## Finding the pressure that gives AlNiCu (Imma) a desired lattice parameter b

At which pressure does the lattice parameter b of AlNiCu (Imma) come to 4.867 Å, within 0.004 Å? We settle this by calculations with MACE-MPA-0 in MACE. Calculations are available only at the following settings: 0, 1.5, 3, 4.5 and 6 GPa.

We begin at 0 GPa and obtain 4.886 Å. With the result too high, we can rely on a simple physical fact: pressure usually shortens the lattice parameters. The setting that this suggests next is 3 GPa, and it gives 4.846 Å. The last two runs, joined by a straight line, suggest about 1.4 GPa. We therefore try 1.5 GPa, the nearest available setting, which gives 4.865 Å. That is close enough to the target of 4.867 Å, and the search stops.